### Which biaxial strain in the (001) plane gives HfTi2NbO8 (Pmmm) the required density of states near the Fermi level

We search for the biaxial strain in the (001) plane that brings the density of states near the Fermi level of HfTi2NbO8 (Pmmm) to 0.42 states/eV per atom within 0.01 states/eV per atom, using PBEsol in VASP 6.6.1. The setup permits calculations at -3.6, -2.4, -1.2 and 0 % and at no other settings.

At 0 %, the first run yields 0.46 states/eV per atom.

The search opens at the extreme end of the range, and the result there is too high. That leaves settings on one side only. We run -1.2 % next and obtain 0.42 states/eV per atom. This lies within the tolerance around the target of 0.42 states/eV per atom, so the search stops after two runs.